This memo describes a search for the strain along [001] under uniaxial stress at which Ba2YGaTe5 (Cmc2_1) has a volume per atom of 33.25 Å³, with a tolerance of 0.02 Å³. The calculations use LDA in VASP. Calculations are available only at the following settings: -3.6, -2.4, -1.2 and 0 %.

An initial run is made at -1.2 % and gives 33.31 Å³. At this stage the result is too high. It is known that stretching a crystal usually gives it more volume. The search therefore moves to -2.4 %, where the value is 33.21 Å³. The target of 33.25 Å³ lies between the results for the neighbouring settings -2.4 % and -1.2 %, but neither result is within the tolerance. The closest is -2.4 %, with 33.21 Å³. A straight line between the two results reaches the target at about -1.9 %.